Sifting through crystals that contain barium in pursuit of a given formation energy

Among 13 crystals that contain barium, is there one whose formation energy comes to -2.6821 eV/atom, within 0.1000 eV/atom? The formation energy of each candidate is worked out in turn, using PBE in GPAW 26.7.0. The table that follows sets out the volume per atom for each candidate, taken from earlier calculations.

| candidate | structure | volume per atom (Å³) |
|---|---|---|
| BaTi2PbO6 | I4mm | 14.190 |
| BaGa4Cu3 | P4/mmm | 19.489 |
| Ba2TiSnO6 | Fm-3m | 13.792 |
| BaCu | P6_3/mmc | 36.407 |
| BaAl4 | I4/mmm | 23.758 |
| Ba3Mg2ZnB3O9F3 | R3 | 13.957 |
| Ba2TaBiO6 | Fm-3m | 16.361 |
| Ba2TaAlO6 | P4/mmm | 13.262 |
| Ba2NbBiO6 | Fm-3m | 16.274 |
| BaNi2As2 | C2/m | 20.473 |
| Ba2Sr2TeSe3 | P4mm | 36.164 |
| BaS | CsCl type | 28.672 |
| Ba4Se3S | Pm-3m | 36.301 |

For crystals that contain barium, past results indicate that the volume per atom and the formation energy tend to rise together. A larger volume per atom therefore points to a higher formation energy, which informs the next choice.

The search opens with BaNi2As2, and the result is -0.6538 eV/atom.

That is too high, so the next candidate should have a smaller volume per atom: Ba2TaAlO6, with 13.262 Å³. It gives -2.9089 eV/atom.

Joining the last two results with a straight line gives a volume per atom of about 13.987 Å³ for the target, and among the remaining crystals Ba3Mg2ZnB3O9F3 (13.957 Å³) lies nearest. Its result is -2.8171 eV/atom.

To bring the value up, the next choice has a larger volume per atom: BaTi2PbO6, at 14.190 Å³, giving -2.6813 eV/atom.

With that result, the search has found its crystal, after four runs.